The question is which of 9 crystals of space group Pm has a Young's modulus of 75.4 GPa, within 6.0 GPa. The Young's modulus is calculated with PET-OMat-S in UPET 0.3.1, one candidate at a time. For each candidate, the mean nearest-neighbour distance is available from earlier calculations:

```
candidate	mean nearest-neighbour distance (Å)
Ir4Si3Ge	2.4358
Zr2PtWSi4	2.5328
Al2Ga2Sb3As	2.5796
Al2In2SbAs3	2.5526
HfTi2MoSi4	2.5029
Mg2Hg3Pt3	2.7683
MnFe2CoB4	1.9705
Al3Ga3Co2Pt2	2.4774
Mg2CdCoO4	2.0120
```

For crystals of space group Pm, earlier results suggest that a larger mean nearest-neighbour distance usually comes with a lower Young's modulus, so the choice follows that trend. I began with Ir4Si3Ge and got a Young's modulus of 208.5 GPa. Since the result is above the target, I picked Mg2Hg3Pt3, with a larger mean nearest-neighbour distance of 2.7683 Å, and got 43.8 GPa. That is too low, so a crystal with a smaller mean nearest-neighbour distance comes next: Al2Ga2Sb3As, whose mean nearest-neighbour distance is 2.5796 Å. It gives 75.9 GPa. This crystal matches 75.4 GPa within tolerance, which ends the search.